Suppose a mean nearest-neighbour distance of 1.9224 Å is required, within 0.0300 Å. Which of 11 crystals that contain silicon provides it? We calculate candidates one at a time, using the unnamed plane-wave code with r2SCAN. Already available for each candidate is its mean atomic mass, as listed here.

```
candidate,structure,mean atomic mass (u)
CoPdRu2Si2,P-6m2,70.6
SiSn2N4,P2_1/m,45.9
NiIrSi,half-Heusler,93.0
SrAlSi,P-6m2,47.6
CaMgSi2O6,C2/c,21.7
SiSnPb2O8,Immm,57.4
NbMoSi,P-62m,72.3
SiGe2Sn3C2,Cmm2,69.2
Mo2Si3C5,Imm2,33.6
NiRuSi,half-Heusler,62.6
HfNiSi2,Pmn2_1,73.3
```

For crystals that contain silicon, a higher mean atomic mass mostly goes with a larger mean nearest-neighbour distance, as earlier results show. We use this to choose. A first calculation on CaMgSi2O6 returns 1.7292 Å. To bring the value up, the next candidate has a higher mean atomic mass: SiSn2N4 (45.9 u). It returns 1.8581 Å. From a linear estimate, the target corresponds to a mean atomic mass near 58.0 u. The closest remaining crystal is SiSnPb2O8, at 57.4 u, and its result is 1.9157 Å. That result matches the target of 1.9224 Å, and the search stops after three runs.